The aim was to find the strain along [100] under uniaxial stress that brings the uniaxial stress of MgZnGeO4 (Imma) to -5.141 GPa, within a tolerance of 0.500 GPa, on the basis of PBEsol calculations carried out in GPAW. Runs can be carried out only at -2, -1, +1 and +2 %, with no intermediate settings.

The first run, at +1 %, gives 2.240 GPa. So far the value is too high. It is known that more stretching needs more tensile stress, and the search therefore continues with -1 %, for which we obtain -2.386 GPa. According to a linear estimate from the last two runs, the target is reached at about -2.2 %. At -2 %, the closest available setting, we find -4.936 GPa. This value is within the tolerance, so the search ends after three runs.